Locating a given effective hole mass among crystals of three elements

A search was made among 11 crystals of three elements for an effective hole mass of 2.122 mₑ, within 0.070 mₑ, with each candidate calculated in turn using TM in VASP. Earlier calculations had already provided the band gap for each candidate, as shown below.

| candidate | structure | band gap (eV) |
|---|---|---|
| In2Se2S | Cm | 0.433 |
| LiAlC | half-Heusler | 0.740 |
| Pb2Bi2O7 | Fd-3m | 1.894 |
| SrSiAs2 | I-42d | 0.742 |
| Ca4H3F5 | P-43m | 4.802 |
| RbCdP | P4/nmm | 0.655 |
| LiGaC | half-Heusler | 0.856 |
| ScGa5N6 | P3m1 | 1.958 |
| Al2AsP | R3m | 1.359 |
| LaNbS4 | I4_1/a | 1.413 |
| CdSbO3 | R3 | 1.296 |

Earlier work on crystals of three elements had shown a general tendency for a larger band gap to accompany a larger effective hole mass, and the search followed this tendency.

RbCdP was calculated first, and its effective hole mass was found to be 0.500 mₑ. To raise the result, a candidate with a larger band gap was selected, namely ScGa5N6 (1.958 eV). It gave 0.531 mₑ. Being too low, the result led to the choice of Ca4H3F5, a crystal with a larger band gap of 4.802 eV, which yielded 2.100 mₑ. This crystal satisfied the requirement of 2.122 mₑ, and the search closed after three runs.